Screening crystals that contain niobium by formation energy

Using PBEsol in VASP, we calculate the formation energy of 11 crystals that contain niobium one after the other until one of them comes within 0.100 eV/atom of 0.498 eV/atom. For every candidate we already know the mean atomic mass, as listed below.

```
candidate    structure  mean atomic mass (u)
NbBiSe4           Cmmm                   103
HfTiNb2N4         P2/m                    59
TaNb2VAs2P2     Pmn2_1                    79
Ta2Nb2V2C5N         Pm                    60
NbMnPb           P-62m                   118
TaNbC2            C2/c                    74
LiNbS2           P-3m1                    41
ZrNbCN          P4/nmm                    53
Ba2Nb2O7        Cmc2_1                    52
HfNb2VO8          Cmmm                    45
Hf2TiNb2C5         R3m                    65
```

For crystals that contain niobium, earlier calculations show that the formation energy is mostly higher where the mean atomic mass is higher. We made use of this trend when choosing candidates.

For TaNb2VAs2P2, the first candidate, the calculated formation energy is -0.833 eV/atom. Since the value is too low, the next choice is NbBiSe4, with a higher mean atomic mass of 103 u. Its result is -0.322 eV/atom. The result is below the target. We therefore pick NbMnPb, whose mean atomic mass is higher at 118 u, and obtain 0.468 eV/atom. This crystal is the one the search was after. Finding it took three runs in total.